# Finding the thickness of a film with (11-20) faces at which SrAlGe (P-6m2) reaches a target mean nearest-neighbour distance

For SrAlGe (P-6m2), the aim is to find the thickness of a film with (11-20) faces at which the mean nearest-neighbour distance comes to 2.7812 Å, within 0.0004 Å, using SevenNet-l3i5 calculations in SevenNet. Within this work, runs are possible at 6.4, 8.6, 10.7 and 12.9 Å and at no other settings.

Starting at 8.6 Å, the calculation gives 2.7790 Å. The value is too low. Which way to move is not yet known from one run, so 6.4 Å is tried next and gives 2.7700 Å. Going the other way, the next run is at 10.7 Å and gives 2.7802 Å. Still short of the target after a step in the right direction, the search goes on to 12.9 Å. The result is 2.7813 Å. Here the tolerance is met, and the search stops after four runs in total.

The table below lists all runs described above, in the order in which they were carried out.

```
thickness (Å)	mean nearest-neighbour distance (Å)
8.6	2.7790
6.4	2.7700
10.7	2.7802
12.9	2.7813
```